Finding a wanted formation energy among crystals that contain indium

Among 12 crystals that contain indium, we look for a formation energy of −0.562 eV/atom, with a tolerance of 0.070 eV/atom. The formation energy is calculated with SevenNet-0+D3(BJ) in SevenNet 0.13.0, one crystal after another.

We already know the mean atomic mass of all candidates. It is listed here.

```
candidate         mean atomic mass (u)
Sc5InN6 (C2/m)                      35
ZnIn2Se4 (Aem2)                     87
AlIn2PN2 (Cm)                       53
SrInAs (P3m1)                       92
Ga3In5Se5S3 (Pm)                    80
InAsO4 (P3_121)                     42
AlIn3O6 (R3)                        47
In3As2P (I-4m2)                     88
InCdSbTe (R3m)                     119
AlInO3 (R32)                        38
Al2In4AsPN4 (Cm)                    56
Ga2InN3 (Immm)                      49
```

Among crystals that contain indium, a higher mean atomic mass has in earlier results mostly gone with a higher formation energy, and we use this to pick the next candidate. The search begins with Sc5InN6. Its calculated formation energy is −1.769 eV/atom. We need a higher value, so we choose Ga3In5Se5S3 with its higher mean atomic mass of 80 u. It gives −0.555 eV/atom. This is the crystal we were after, which ends the search after two runs.